Finding the strain along [11-20] under uniaxial stress that gives MgBe2P2 (P-3m1) a desired minimum direct gap

For MgBe2P2 (P-3m1), the strain along [11-20] under uniaxial stress is sought at which its minimum direct gap comes to 2.44 eV, within 0.03 eV, by means of LDA calculations performed with VASP 6.6.1. Calculations are available only at -2.4, -1.6, -0.8 and 0 %, so the answer can be given only in terms of these settings.

The first setting tried is -2.4 %, which gives 2.38 eV.

The opening run used a setting at the limit of the range, and its value turned out to be too low. This left only one side of the range open, so the search moved on to -1.6 %, where the value was 2.52 eV. Since the target of 2.44 eV falls between the results at -2.4 % and -1.6 %, two adjacent settings, and neither is within the tolerance, the search concludes without a match. The nearer of the two is -2.4 %, which gave 2.38 eV, and a linear interpolation suggests that the target would be reached near -2.06 %.